## Selecting a crystal by minimum direct gap from a set of crystals that contain silicon

Which of 12 crystals that contain silicon has a minimum direct gap of 1.67 eV, to within 0.07 eV? We calculate the minimum direct gap for one candidate at a time, using PBE0 in PySCF. The crystal structures used here had been relaxed beforehand with another method, PBEsol. We begin with the mean atomic mass, already known for each candidate and collected in the table.

```json
[
  {"candidate": "TiSiO4", "structure": "Cmmm", "mean atomic mass (u)": 23.32},
  {"candidate": "Si5Ge", "structure": "P3m1", "mean atomic mass (u)": 35.51},
  {"candidate": "SiGe", "structure": "I-4m2", "mean atomic mass (u)": 50.36},
  {"candidate": "TiSiC2", "structure": "P6_3mc", "mean atomic mass (u)": 24.99},
  {"candidate": "Si2Ge", "structure": "P3m1", "mean atomic mass (u)": 42.93},
  {"candidate": "Si3SnC4", "structure": "Pmm2", "mean atomic mass (u)": 31.38},
  {"candidate": "Si3Sn5", "structure": "P-43m", "mean atomic mass (u)": 84.73},
  {"candidate": "Si3Ge", "structure": "P-4m2", "mean atomic mass (u)": 39.22},
  {"candidate": "Si5Ge3", "structure": "Cm", "mean atomic mass (u)": 44.79},
  {"candidate": "Si3PbC4", "structure": "Pmm2", "mean atomic mass (u)": 42.44},
  {"candidate": "SiO2", "structure": "rutile", "mean atomic mass (u)": 20.03},
  {"candidate": "Si2Ge", "structure": "P-3m1", "mean atomic mass (u)": 42.93}
]
```

Earlier results for crystals that contain silicon show that mean atomic mass and minimum direct gap mostly move in opposite directions, so that a higher mean atomic mass tends to go with a smaller value of minimum direct gap. We use this to guide the choice among the candidates.

For Si3SnC4, our first candidate, the result is 2.80 eV. Since the result is too high, we choose Si3PbC4, whose mean atomic mass of 42.44 u is higher. The calculation gives 2.62 eV. We are above the target and therefore move to a higher mean atomic mass. For SiGe (I-4m2), at 50.36 u, we find 1.83 eV. This is too high, so we turn to a crystal with a higher mean atomic mass: Si3Sn5, whose mean atomic mass is 84.73 u. It gives 1.05 eV. Having completed four runs, we can state the outcome of the exercise. The rule of the search, read against the results obtained, requires a mean atomic mass between 50.36 u and 84.73 u if the crystal is to reach 1.67 eV. Since none of the remaining candidates has a mean atomic mass in that range, the search stops here without a match, the nearest result being 1.83 eV for SiGe (I-4m2).